We look for the biaxial strain in the (001) plane that gives LaPd2P2 (I4/mmm) a density of 7.87 g/cm³, to within 0.01 g/cm³, using PBEsol in VASP. We can run the calculations only at 0, +1.2, +2.4 and +3.6 %.

The run at 0 % gives 8.04 g/cm³. The current value is too high. Because stretching a crystal usually lowers its density, the search continues with +1.2 % and gets 7.95 g/cm³. We fit a straight line to the last two runs, which hits the target near +2.3 %. The run at +2.4 %, closest to that, gives 7.87 g/cm³. The result falls within the tolerance, and the search ends.

Here are the runs from this entry, in the order they ran.

| strain (%) | density (g/cm³) |
|---|---|
| 0 | 8.04 |
| 1.2 | 7.95 |
| 2.4 | 7.87 |